This search targets a lattice parameter b of 6.2565 Å (within 0.0070 Å) for SiGe2SnO8 (Imm2), varying the pressure. All runs use r2SCAN in VASP 6.6.1. Runs can be performed at 0, 4, 8 and 12 GPa, but not at any intermediate setting.

At 12 GPa, the first result is 6.2409 Å. The result so far is too low. Since pressure usually shortens the lattice parameters, we move to 4 GPa, which gives 6.3138 Å. The target lies between the results at 4 GPa and 12 GPa, so we try 8 GPa in between, which gives 6.2757 Å. No available setting meets the tolerance. The neighbours 8 GPa and 12 GPa bracket the target of 6.2565 Å, and 12 GPa comes closest at 6.2409 Å. Linear interpolation puts the target near 10.2 GPa.